Which of 10 crystals of space group Pmm2 that contain silicon has a density of 7.296 g/cm³, within 0.100 g/cm³? To answer this, the density is calculated for one candidate at a time with PBEsol in GPAW 26.7.0. The mean atomic mass is already known for every candidate and is listed below.

<table>
<tr><th>candidate</th><th>mean atomic mass (u)</th></tr>
<tr><td>HfSi3Ge3C</td><td>61.6</td></tr>
<tr><td>NbWSiC</td><td>79.2</td></tr>
<tr><td>Ti5W3Si6Ge2</td><td>69.0</td></tr>
<tr><td>NbCrSiC</td><td>46.2</td></tr>
<tr><td>Ti2NbVSi4</td><td>44.0</td></tr>
<tr><td>HfTiMo2Si4</td><td>66.3</td></tr>
<tr><td>Si3Ge3SnC</td><td>54.1</td></tr>
<tr><td>NbMoSiC</td><td>57.2</td></tr>
<tr><td>Nb4Al6Ag3Si3</td><td>58.8</td></tr>
<tr><td>Ti3NbSi8</td><td>38.4</td></tr>
</table>

For crystals of space group Pmm2 that contain silicon, earlier results indicate that the density is mostly higher where the mean atomic mass is higher. This trend guides the choice.

First in line is Ti2NbVSi4. Its calculated density is 5.142 g/cm³. The value is below the target. Moving to a higher mean atomic mass, the search turns to HfSi3Ge3C (61.6 u), which gives 5.257 g/cm³. Since the result falls short of the target, the next candidate is Ti5W3Si6Ge2, with a higher mean atomic mass of 69.0 u. Its result is 7.767 g/cm³. A linear estimate puts the target at a mean atomic mass of about 67.6 u. Of the remaining crystals, HfTiMo2Si4 is nearest, at 66.3 u, and it yields 7.275 g/cm³. This crystal is therefore the one sought, and the search ends.